To determine at which biaxial strain in the (001) plane the minimum direct gap of AlAs (zinc blende) comes to 1.672 eV (within 0.020 eV), we performed a series of PBEsol calculations with Quantum ESPRESSO. Runs can be carried out only at 0, +0.75, +1.5 and +2.25 %, with no intermediate settings.

The first run, at +0.75 %, gives 1.763 eV.
This is too high, and since a single run does not show which direction to take, a second run was made at +2.25 %, giving 1.555 eV.
The linear estimate based on the last two runs is about +1.41 %, and the closest setting that can be used, +1.5 %, gives 1.659 eV.
This agrees with the target of 1.672 eV within the tolerance, and the search therefore ends here.